Which of 11 crystals that contain boron has a band gap of 5.3 eV, within 0.1 eV? Candidates are calculated one at a time with SCAN in VASP 6.6.1. Structure relaxation had been done separately with r2SCAN+rVV10. The mean atomic mass is available for all candidates and appears in the following table.

| candidate | structure | mean atomic mass (u) |
|---|---|---|
| InBN2 | P-6m2 | 38 |
| B2O3 | R-3c | 14 |
| InB3As2N2 | P3m1 | 41 |
| AlB2N3 | C2/m | 15 |
| GaB2PN2 | Amm2 | 25 |
| B2PN | Amm2 | 17 |
| AlBN2 | P-6m2 | 16 |
| Ga3B3PN5 | P3m1 | 29 |
| BP | Fmm2 | 21 |
| GaB3As2N2 | P3m1 | 35 |
| ScBN2 | P-6m2 | 21 |

Among crystals that contain boron, a higher mean atomic mass mostly goes with a smaller band gap. This is known from earlier results. We use it to choose the next candidate.

The first candidate is AlB2N3, with a band gap of 3.4 eV.

The value lies below the target. The next choice is B2O3, with a lower mean atomic mass of 14 u. It gives 5.3 eV.

This value is within the tolerance. The search ends with this crystal, after two runs.